Selecting from crystals of two elements by band gap

The task is to find, among 15 crystals of two elements, one whose band gap is 4.14 eV to within 0.20 eV. Each candidate is calculated in turn with PBEsol+D3(BJ) in VASP. Before these calculations, the structures had been relaxed with PBEsol, which is not the method used for the values here.

The table below lists the mean atomic mass of each candidate, which is already known.

```
candidate	structure	mean atomic mass (u)
Zn5Ga	P-6m2	66.1
KBi2	cubic Laves	152.4
Ge3N4	P6_3/m	39.1
CsBi2	cubic Laves	183.6
GeSn	P3m1	95.7
Si3N4	P6_3/m	20.0
RbBi2	cubic Laves	167.8
SnO2	P3_121	50.2
ZnS	R3m	48.7
GeS2	I-42d	45.6
AlN	wurtzite	20.5
CaTe	rock salt	83.8
Cu2O	Pn-3m	47.7
Zn2C	Pnnm	47.6
CdSe	wurtzite	95.7
```

We can use what is known about crystals of two elements. In earlier results, those with a higher mean atomic mass mostly had a smaller band gap, and we choose the next candidate accordingly.

We begin with SnO2, which gives 1.75 eV.

To bring the result up, we pick a crystal with a lower mean atomic mass, namely Si3N4 at 20.0 u. The calculation gives 4.14 eV.

This crystal is the one we were looking for, since its result lies within the tolerance of the target.